Searching crystals of space group Pmma for a wanted formation energy

Suppose we want a crystal with a formation energy of -0.455 eV/atom, give or take 0.100 eV/atom, among 12 crystals of space group Pmma. We calculate the formation energy of the candidates one by one with r2SCAN, using the unnamed code. For each candidate we already know the mean atomic mass, as the following table shows.

```
candidate,mean atomic mass (u)
TaNbPd2,121.67
ZrHfTiAlN,71.71
TiWO4,49.28
VWB4,46.34
RuW,142.45
HfTiSiGe,81.77
ZnCdGeO4,44.92
ZrTiO4,33.85
Ni2CuGe2,65.24
CuW,123.69
TaVB4,45.86
ZrTaV4,79.32
```

For crystals of space group Pmma, earlier results show that the mean atomic mass and the formation energy mostly rise together, so that a higher mean atomic mass goes with a higher formation energy. We used this trend to pick the next candidate.

The first candidate is TaVB4, and its formation energy comes out as -0.704 eV/atom.

The result is below the target. Following the rule of thumb, we turn to a higher mean atomic mass and try VWB4 (46.34 u), which gives -0.405 eV/atom.

With this result the crystal meets the requirement, and the search stops.